Search over biaxial strain in the (111) plane for the Fermi velocity of ZrN (rock salt)

Goal: find the biaxial strain in the (111) plane at which the Fermi velocity of ZrN (rock salt) reaches 10.39 ×10⁵ m/s, within 0.01 ×10⁵ m/s. Calculations with PBEsol in SIESTA 5.4.2. Runs are possible only at -2.4, -1.6, -0.8 and 0 %.

Run 1: -0.8 %, result 10.46 ×10⁵ m/s.

The value is above target. To find the direction, a second run at -2.4 % gives 10.32 ×10⁵ m/s.

A straight line through the last two runs reaches the target near -1.60 %. Nearest available setting -1.6 % gives 10.39 ×10⁵ m/s.

Close enough to the target of 10.39 ×10⁵ m/s. Search finished.